**A target electron affinity among sheets that contain hafnium**

This search looks for a crystal with an electron affinity of 5.46 eV, within 0.02 eV, among 8 sheets that contain hafnium. The electron affinity is calculated with optB86b-vdW in VASP, one candidate at a time. The crystal structures were relaxed beforehand with PBE+D3(BJ). The following table lists the band gap of each candidate. These values come from earlier calculations.

```json
[
  {"candidate": "HfS3", "form": "single layer", "band gap (eV)": 1.0},
  {"candidate": "HfS2", "form": "single layer", "band gap (eV)": 1.2},
  {"candidate": "ZrHf2S6", "form": "single layer", "band gap (eV)": 1.1},
  {"candidate": "Hf2TiS6", "form": "single layer", "band gap (eV)": 0.5},
  {"candidate": "Zr2HfS6", "form": "2 layers", "band gap (eV)": 1.0},
  {"candidate": "ZrHfS4", "form": "single layer", "band gap (eV)": 1.1},
  {"candidate": "ZrHfSe2S2", "form": "2 layers", "band gap (eV)": 0.4},
  {"candidate": "HfSe2", "form": "turned 180°, Se over Se", "band gap (eV)": 0.6}
]
```

For sheets that contain hafnium, earlier results show a trend. Where the band gap is larger, the electron affinity is mostly smaller. The choice of candidates follows this trend.

The first candidate is HfS3. Its electron affinity comes out as 4.99 eV. Since the value is too low, the next crystal needs a smaller band gap. ZrHfSe2S2 has a band gap of 0.4 eV. Its calculated value is 5.45 eV. Its result matches the target of 5.46 eV within the tolerance. This crystal is the one sought.